Tuning the lattice parameter c of Zn2TeSe (P3m1) by share of Se replaced by S

For Zn2TeSe (P3m1), the share of Se replaced by S is sought at which the lattice parameter c equals 6.755 Å to within 0.007 Å. The runs are done with PET-MAD-S 1.6 in UPET. Runs are available only at 0, 33.3, 66.7 and 100 %.

The run at 100 % comes first and gives 6.711 Å. The starting setting lay at the limit of the range, and its value was below the target. All remaining candidates lay on one side of it. 33.3 % was tried next and gave 6.802 Å. A straight line through the last two runs reaches the target at about 68 %. The nearest available setting, 66.7 %, gives 6.755 Å. The value is close enough to the target, so no further run is needed. The search took three runs.

The complete sequence of runs is given in the following table.

\begin{tabular}{lr}
\hline
share replaced (\%) & c (Å) \\
\hline
100 & 6.711 \\
33.3 & 6.802 \\
66.7 & 6.755 \\
\hline
\end{tabular}